At which biaxial strain in the (0001) plane does the volume per atom of Zr2AlRh4Sb (R-3m) reach 16.69 Å³, within 0.03 Å³? Runs with MACE-MPA-0 in MACE answer this. The choice is limited to -2, -1, 0, +1 and +2 %, since calculations are possible at these settings and at no others.

A first run at 0 % yields 16.81 Å³. It is known that stretching a crystal usually gives it more volume. Because the current value is too high, the next run used -1 % and obtained 16.67 Å³. Since the result is within the tolerance, the search ends. An exact 16.69 Å³ would lie at roughly -0.86 %, interpolating between the runs.